Among 8 crystals of space group R3m, we want one whose minimum direct gap comes to 2.088 eV, within 0.090 eV. Calculations run one candidate at a time with HSE06+D3(BJ) in VASP. Before these calculations, all structures were relaxed with PBEsol.

For every candidate, the mean atomic mass is known in advance. Here they are:

<table>
<tr><th>candidate</th><th>mean atomic mass (u)</th></tr>
<tr><td>Al2AsP</td><td>39.96</td></tr>
<tr><td>Ga2AsP</td><td>61.34</td></tr>
<tr><td>In2AsP</td><td>83.88</td></tr>
<tr><td>AlBSbAs</td><td>58.62</td></tr>
<tr><td>AlGa3As2P2</td><td>55.99</td></tr>
<tr><td>Li2Ag2BrCl3</td><td>51.98</td></tr>
<tr><td>GaInSb2</td><td>107.02</td></tr>
<tr><td>InAlSb2</td><td>96.33</td></tr>
</table>

Past results for crystals of space group R3m point the way: a higher mean atomic mass has mostly come with a smaller minimum direct gap, and the choice follows from that.

1. To start, we calculate Al2AsP and get 3.013 eV.
2. Being too high, this points towards a higher mean atomic mass. The candidate AlBSbAs, with a mean atomic mass of 58.62 u, gives 1.948 eV.
3. Following a straight line through the two latest results, we aim for a mean atomic mass of about 56.17 u. That points to AlGa3As2P2 (55.99 u), which gives 2.048 eV.

This crystal meets the requirement, which finishes the search after three runs.